### Finding a crystal with a wanted electron affinity among films that contain magnesium

This search goes through 12 films that contain magnesium to find one with an electron affinity of 3.0 eV, within 0.1 eV. The electron affinity is calculated with HSE06@PBE in GPAW 26.7.0, one candidate at a time. As a preparation step, all crystal structures were relaxed with PBEsol.

From earlier calculations we already know the band gap of each candidate. The table lists them.

| candidate | crystal structure | film | band gap (eV) |
|---|---|---|---|
| MgZn2HgS4(11-20) | P3m1 | 3.9 Å | 3.485 |
| Mg10Zn3Sn2O15(100) | – | 13 Å, Sn at the surface | 2.461 |
| Sr2MgH5Cl(10-10) | – | 9 Å, Cl at the surface | 3.324 |
| MgZn3O4(010) | Cm | 4.9 Å | 3.634 |
| MgZnS2(11-20) | R3m | 7.8 Å | 3.993 |
| MgSe(10-10) | wurtzite | 14.6 Å | 3.553 |
| MgZn3S4(11-20) | P3m1 | 5.7 Å | 4.047 |
| MgCdSe2(11-20) | R-3m | 7.9 Å | 1.391 |
| Mg2Zn5Cd3O10(11-20) | – | 8 Å, Mg at the surface | 2.662 |
| MgS(001) | rock salt | 5.2 Å | 4.339 |
| MgCd2S3(11-20) | P3m1 | 4.1 Å | 3.488 |
| Mg2Zn2TeSe3(11-20) | – | 8 Å, Te at the surface | 3.284 |

Earlier results for films that contain magnesium show that those with a larger band gap mostly have a smaller electron affinity. We can use this to guide the choice.

We begin with Mg2Zn5Cd3O10(11-20). Its calculated electron affinity is 4.3 eV. The value lies above the target. A crystal with a larger band gap is therefore next: MgZn3S4(11-20), whose band gap is 4.047 eV. It gives 3.0 eV. Here we have found the crystal we wanted, after two runs.